Target: a strain normal to the plane of -1.4 % for TiS2 (CdI2 type), within 0.1 %. To get there, the biaxial strain in the (0001) plane is changed and each run is calculated in SIESTA with LDA. Calculations are limited to -3, -1.5, +1.5 and +3 %.

Beginning with +1.5 %, the value comes out at -0.6 %. A crystal that is stretched in a plane usually gets thinner across it. With the value too high, that points to +3 % as the next setting. Result: -1.4 %. Target reached, and the search ends after two runs.